Pressure as a handle on the mean nearest-neighbour distance of SnPBr (P3m1)

We look for the pressure at which SnPBr (P3m1) has a mean nearest-neighbour distance of 2.728 Å, within 0.001 Å, using rVV10 in VASP. Keep in mind that runs can be done only at 0, 0.5, 1 and 2 GPa.

The first run, at 0 GPa, gives 2.750 Å. Our value is too high. It is known that pressure usually brings the atoms closer together. Following that, we try 0.5 GPa and obtain 2.744 Å.

A linear estimate from the last two runs puts the target near 1.83 GPa. We run at 2 GPa, the closest setting available, and get 2.728 Å. The result lies within the tolerance, and the search is done after three runs.

The runs described above are listed here in the sequence in which they were done.

| pressure (GPa) | mean nearest-neighbour distance (Å) |
|---|---|
| 0 | 2.750 |
| 0.5 | 2.744 |
| 2 | 2.728 |